## A crystal with a chosen surface energy among films that contain sulfur

Finding which of the 13 films that contain sulfur has a surface energy of 0.95 J/m², within 0.01 J/m², meant calculating the candidates one after the other, which I did with Stillinger-Weber in LAMMPS.

Earlier calculations give the mean nearest-neighbour distance for every candidate, and I have collected these in the following table.

| candidate | crystal structure | film | mean nearest-neighbour distance (Å) |
|---|---|---|---|
| CdHgS2(11-20) | P3m1 | 8.4 Å | 2.5288 |
| Hg3SeS2(010) | Cm | 6.3 Å | 2.5535 |
| Zn5Se2S3(11-20) | R3m | 7.9 Å | 2.3695 |
| Cd2SeS(100) | Pmn2_1 | 8.4 Å | 2.5504 |
| ZnS(110) | zinc blende | 13.3 Å | 2.3395 |
| Zn3TeSeS(11-20) | P3m1 | 8.2 Å | 2.4392 |
| Zn4CdS5(100) | I-4m2 | 7.8 Å | 2.3571 |
| CdZnS2(11-20) | R3m | 9.9 Å | 2.3866 |
| Cd6TeSe2S3(10-10) | P31m | 6.5 Å | 2.5631 |
| ZnCdHgS3(11-20) | P3m1 | 8.0 Å | 2.4329 |
| Zn2Cd2SeS3(11-20) | R3m | 10.0 Å | 2.4273 |
| Cd4TeSeS2(010) | Cm | 10.7 Å | 2.5784 |
| ZnCd2Se2S(010) | Cm | 8.4 Å | 2.4553 |

The choice was guided by earlier results for films that contain sulfur, where those with a larger mean nearest-neighbour distance mostly have a lower surface energy. The first candidate was ZnCdHgS3(11-20), with a surface energy of 0.88 J/m². Being too low, the result pointed to a crystal with a smaller mean nearest-neighbour distance. That was CdZnS2(11-20), at 2.3866 Å, with a result of 1.01 J/m². On a straight line through the previous two points the target falls at a mean nearest-neighbour distance of about 2.4080 Å. Taking the nearest candidate left, Zn2Cd2SeS3(11-20) (2.4273 Å), gave 0.95 J/m². That makes this crystal the one being looked for, and the search stops here.